Zn2PdPt (Pmmm): finding the share of Zn replaced by Al that gives the wanted density

Goal: a density of 11.68 g/cm³ for Zn2PdPt (Pmmm), within 0.10 g/cm³, by adjusting the share of Zn replaced by Al. Calculations: PBEsol, VASP 6.6.1. Runs are possible at 0, 25, 50, 75 and 100 % and at no other settings.

I started at 75 %, which gives 11.01 g/cm³. The result is too low. I made a second run at 25 % to find the direction, and it gives 12.32 g/cm³.

A straight line through the last two runs reaches the target at about 49 %. The nearest setting available is 50 %, which gives 11.69 g/cm³. This lies within the tolerance, which ends the search after three runs.